Using r2SCAN+rVV10 in VASP, I searched for the biaxial strain in the (100) plane that gives TlMo2BiO6 (Pmm2) a mean nearest-neighbour distance of 2.119 Å, within 0.002 Å. The available settings are -3, -1.5, 0, +1.5 and +3 %, and I have no runs between them.

I start at 0 %, which gives 2.100 Å.

The value so far is too low. Since stretching a crystal usually moves its atoms apart, I moved to +1.5 %, which gave 2.110 Å.

The last two runs, joined by a straight line, point to about +2.9 %. I take +3 % as the nearest setting and obtain 2.120 Å.

That is close enough to the target of 2.119 Å, and the search ends here.